# Tuning the mean nearest-neighbour distance of Ta4SnSe10 (R3m) by biaxial strain in the (0001) plane

At which biaxial strain in the (0001) plane does the mean nearest-neighbour distance of Ta4SnSe10 (R3m) come to 2.634 Å, within 0.001 Å? We answer this with calculations using PBE+D3(BJ) in VASP 6.6.1. The settings available for the runs were -1.2, 0, +1.2 and +2.4 %, and no others.

The first run, at -1.2 %, gives 2.620 Å. The value so far is too low. Since stretching a crystal usually moves its atoms apart, the next setting should lie on the side that corrects this, so we try +1.2 %, which gives 2.634 Å. That is close enough to the target of 2.634 Å, and the search stops after two runs.